This page records a search for the biaxial strain in the (100) plane at which the in-plane stress of YSc2N3 (P4/mmm) comes to -3.1 GPa, with a tolerance of 0.6 GPa. All runs use PET-MAD-S 1.6 in UPET. Any answer must be taken from the settings that can actually be run, which are -1.5, -0.75, +0.75 and +1.5 %.

The search begins with a run at +1.5 %, giving 5.6 GPa. The value so far is too high. Since more stretching needs more tensile stress, the next run moves to +0.75 %, which gives 2.9 GPa. On a straight line through the two most recent points, the target would be met at about -0.92 %. The closest available setting, -0.75 %, gives -3.1 GPa. That is within the tolerance, and the search is complete.